## Picking one of the crystals that contain aluminium by its Young's modulus

We have 10 crystals that contain aluminium to choose from. We want one with a Young's modulus of 42 GPa, give or take 9 GPa. Each candidate is calculated in turn with MACE-MPA-0 in MACE. The table below lists the formation energy for every candidate, taken from earlier calculations.

<table>
<tr><th>candidate</th><th>formation energy (eV/atom)</th></tr>
<tr><td>Zr6AlSiC4 (P-6m2)</td><td>−0.78</td></tr>
<tr><td>AlGa3SbAs2P (Cm)</td><td>−0.33</td></tr>
<tr><td>Al3GaPt2 (Pn-3m)</td><td>−0.82</td></tr>
<tr><td>LaAl2C (P6_222)</td><td>−0.02</td></tr>
<tr><td>Hf6AlSiC4 (P-6m2)</td><td>−0.87</td></tr>
<tr><td>YAlAu (half-Heusler)</td><td>−0.59</td></tr>
<tr><td>Al2In5Sb7 (R3m)</td><td>−0.12</td></tr>
<tr><td>Y2ScAlO6 (P4/mmm)</td><td>−3.23</td></tr>
<tr><td>Sc2AlGa3PN5 (P3)</td><td>−0.95</td></tr>
<tr><td>Al10Ni3PtRh (Pm)</td><td>−0.52</td></tr>
</table>

Among crystals that contain aluminium, a higher formation energy mostly goes with a lower Young's modulus, according to earlier results. That helps us pick the next candidate. We begin with Y2ScAlO6 and get 261 GPa. We are above the target. So we look for a higher formation energy. Sc2AlGa3PN5, at −0.95 eV/atom, gives 126 GPa. The result is too high. We move to a higher formation energy and take Al2In5Sb7 (−0.12 eV/atom). It gives 48 GPa. The search is over after three runs: this crystal is the one we were looking for.